Using PBE in GPAW 26.7.0, we search for the strain along [111] under uniaxial stress at which the density of CdTe (zinc blende) equals 5.559 g/cm³ to within 0.006 g/cm³. The only settings at which we can run the calculation are -4.5, -3, -1.5 and 0 %.

The first run, at -4.5 %, gives 5.671 g/cm³. We know that stretching a crystal usually lowers its density. With the current value too high, this points us toward -3 %, and the run there gives 5.633 g/cm³. By a linear estimate from the last two runs, the target should lie at about -0.1 %. The run at 0 %, the nearest setting available, gives 5.557 g/cm³. Since this is within the tolerance of the target, the search ends at this point.